To find which of 11 crystals that contain lithium reached an effective electron mass of 0.626 mₑ, within 0.020 mₑ, candidates were calculated singly with WC in SIESTA 5.4.2.

Previous calculations supplied the starting point, namely the band gap of each candidate, listed here.

```
candidate  structure  band gap (eV)
Li8Se3S        Pm-3m           3.05
LiSbSe2         R-3m           0.55
LiAlGeO4         I-4           3.82
Li2Mg2CS        P4mm           1.04
LiLuF4        I4_1/a           7.37
LiCl       rock salt           6.50
LiBeBi        P4/nmm           0.31
Li2TaNbO6        R-3           2.71
LiYF4         I4_1/a           7.95
K2Li2TeS        Imma           2.67
NaLiS2      P6_3/mmc           0.84
```

This rule held for crystals that contain lithium in earlier results: those with a larger band gap mostly had a larger effective electron mass. It shaped the order of the search.

First came NaLiS2, and its effective electron mass turned out to be 0.382 mₑ.

With the result too low, the next pick was LiCl, whose band gap was larger at 6.50 eV. It gave 0.429 mₑ.

Too low, and the search moved to a larger band gap, choosing LiYF4 (7.95 eV), which gave 0.615 mₑ.

That was close enough to 0.626 mₑ, so this crystal was the one the search had been looking for. It took three runs.